Finding the biaxial strain in the (110) plane at which TiCrN2 (P4/mmm) has the density we want

Here is the question. At which biaxial strain in the (110) plane does the density of TiCrN2 (P4/mmm) reach 5.944 g/cm³, within 0.020 g/cm³? We answer it with PBEsol calculations in Quantum ESPRESSO 7.5. The catch is that runs exist for -2.4, -1.2, 0, +1.2 and +2.4 % and for nothing in between.

The search begins at -2.4 %, which gives 6.176 g/cm³. Right now we are too high. From physics, stretching a crystal usually lowers its density. So the next run should use -1.2 %. That run gives 6.058 g/cm³. Use the last two points for a linear estimate. That gives about 0.0 %. The available setting nearest to it is 0 %, with 5.943 g/cm³. That result falls inside the tolerance. The search ends here, with three runs in total.